The question was which of these 16 crystals that contain selenium reaches a longitudinal speed of sound of 2.97 km/s, give or take 0.06 km/s. I worked through them one by one with MACE-MPA-0+D3(BJ) in MACE. The table below gives the mean atomic mass of each candidate, known before the search.

```
candidate,structure,mean atomic mass (u)
MgSe,wurtzite,51.64
Rb2CdSeSO6,R-3m,44.58
Ga4Te2SeS,Pm,80.64
ZnHgSe2,P6_3mc,105.98
Cd4Te2SeS,Cm,101.98
CdSe,zinc blende,95.69
VCu3SeS3,R3m,52.09
Na2Sb2TeSe3,Pm,81.75
Sr3SeO2,P-3m1,62.30
BeCd3Se2S2,Cmm2,71.04
Ba2SeSO6,Pm,48.17
MgCd4Te2Se3,R3m,96.61
Mg2Cd6Te3Se4S,Cm,90.86
ZrSiSe,P4/nmm,66.09
Sb4Te4SeS,P2/m,110.85
AlInSe3,R32,75.74
```

The choice was guided by earlier results on crystals that contain selenium: those with a higher mean atomic mass mostly have a lower longitudinal speed of sound.

1. The first candidate was Ba2SeSO6. Its longitudinal speed of sound is 4.26 km/s.
2. Too high. Next I took Ga4Te2SeS, whose mean atomic mass is higher (80.64 u), and got 3.48 km/s.
3. Joining the last two results with a straight line, I expected the target at a mean atomic mass of roughly 101.87 u. So I took Cd4Te2SeS (101.98 u) and got 3.31 km/s.
4. The result exceeded the target, and a candidate with a higher mean atomic mass was chosen, Sb4Te4SeS at 110.85 u. This gave 2.97 km/s.

So this is the crystal I was looking for, and I stopped after four runs.